Crystals of space group P3m1: screening by minimum direct gap

The aim is to find which of 11 crystals of space group P3m1 has a minimum direct gap of 1.4 eV, within 0.1 eV. The minimum direct gap is calculated for one candidate at a time with rev-vdW-DF2 in VASP 6.6.1. The table below lists the formation energy of each candidate as obtained in earlier calculations.

| candidate | formation energy (eV/atom) |
|---|---|
| CdPb2Cl6 | -1.22 |
| Ge2Sn3Se5S5 | -0.30 |
| W3MoSe3S5 | -0.83 |
| Ag2PbSbI | -0.12 |
| W2Mo2TeSe7 | -0.54 |
| AlGePS | -0.52 |
| AlSiPS | -0.58 |
| W2TeSe2S | -0.49 |
| Ga2InBN4 | -0.06 |
| HfPtS4 | -1.09 |
| AlSnPS | -0.44 |

Previous results for crystals of space group P3m1 show formation energy and minimum direct gap varying in opposite directions in most cases, those with a higher formation energy having a smaller minimum direct gap. This was used to direct the search.

1. The search begins with Ga2InBN4, which gives 0.9 eV.
2. The result lies below the target, so Ge2Sn3Se5S5, whose formation energy is lower at -0.30 eV/atom, is calculated next. It yields 0.3 eV.
3. Contrary to the rule of thumb, Ge2Sn3Se5S5 gives a value further from the target. The formation energy is therefore not the sole factor, and the search goes on. To raise the result, a candidate with a lower formation energy is selected: HfPtS4 (-1.09 eV/atom), giving 1.4 eV.

As the result lies within the tolerance, the search ended with this crystal.